Using UPET with PET-OMAD-S, we screen 8 crystals that contain calcium one by one for a maximum zone-centre phonon frequency without LO shift of 862.97 cm⁻¹ within 4.00 cm⁻¹.

Earlier calculations give the bulk modulus of each candidate:

| candidate | structure | bulk modulus (GPa) |
|---|---|---|
| CaCl2 | fluorite | 42.6 |
| Na2Ca3Te4 | P-43m | 18.3 |
| CaMoO4 | I4_1/a | 81.2 |
| CaHfCd2Sn4 | P4/mmm | 61.3 |
| Ca2MgSe3 | P-3m1 | 53.4 |
| Ca2SbI | R-3m | 26.7 |
| CaCo2Se4 | spinel | 78.5 |
| CaLaAg4Ge4 | C2/m | 79.0 |

Earlier results show that crystals that contain calcium with a higher bulk modulus mostly have a higher maximum zone-centre phonon frequency without LO shift. The selection follows this trend. The first candidate, Ca2SbI, gives 199.31 cm⁻¹. Since the value lies below the target, we turn to CaMoO4, whose bulk modulus is higher at 81.2 GPa. It gives 862.46 cm⁻¹. This crystal meets the target of 862.97 cm⁻¹, ending the search after two runs.